The aim is to determine at which biaxial strain in the (0001) plane the strain normal to the plane of LiGaS2 (P-3m1) reaches -0.53 %, within 0.10 %. This is addressed with calculations at the PBE level in GPAW. Calculations are available only at -3, -1.5, +1.5 and +3 %.

Starting at -1.5 %, the calculation gives 0.60 %. The value obtained so far is too high. Since a crystal that is stretched in a plane usually gets thinner across it, the next setting is +3 %, which gives -1.15 %. A linear estimate from the last two runs places the target at about +1.4 %. The run is made at +1.5 %, the nearest available setting, and gives -0.58 %. The result meets the target of -0.53 % within the tolerance, so the search stops after three runs.

All runs are listed in the following table in the order of their execution.

| strain (%) | normal strain (%) |
|---|---|
| -1.5 | 0.60 |
| 3 | -1.15 |
| 1.5 | -0.58 |